## Screening crystals that contain lead for a target effective hole mass

Among 10 crystals that contain lead, we search for one with an effective hole mass of 1.2 mₑ within 0.1 mₑ, calculating each candidate separately with PBEsol in the unnamed code.

The minimum direct gap of each candidate is known from earlier calculations and is listed in the table below.

| candidate | structure | minimum direct gap (eV) |
|---|---|---|
| La2ZrPbO6 | R-3 | 2.593 |
| Sr3PbO4 | Pm-3m | 1.472 |
| CsPbF3 | cubic perovskite | 2.619 |
| CdPbTe2 | P-4m2 | 1.155 |
| Hf2Pb3O7 | I4/mmm | 2.021 |
| ZrTiPb2O6 | P4/mcc | 2.066 |
| CaZr2PbO6 | I-42m | 3.312 |
| ZnPbF4 | Cmc2_1 | 4.775 |
| Ti2GePbO6 | P4/mmm | 1.829 |
| HfTiPb2O6 | Fm-3m | 2.458 |

Here we rely on earlier results for crystals that contain lead, in which a larger minimum direct gap mostly goes together with a larger effective hole mass.

A first calculation on HfTiPb2O6 returns 0.4 mₑ.

To bring the value up, the next candidate has a larger minimum direct gap: CaZr2PbO6 (3.312 eV). It returns 1.2 mₑ.

This is the crystal we were looking for, so the search ends.